Which biaxial strain in the (0001) plane gives MgZnO2 (R-3m) a band gap of 4.868 eV, within 0.006 eV, is the question here, and calculations with HSE06@PBE in GPAW settle it. We take the geometries from an earlier relaxation with LDA. Runs are available at -1.5, -1, -0.5 and 0 % and at no other settings.

The first run, at 0 %, gives 4.747 eV. The initial run, at the extreme setting, undershoots. Since nothing lies further out, the search continues inward with −1 %, which returns 4.827 eV. Drawing a straight line through the two latest results puts the target near −1.51 %. At −1.5 %, the closest setting on offer, the result is 4.865 eV. The value now falls within the tolerance, which ends the search after three runs.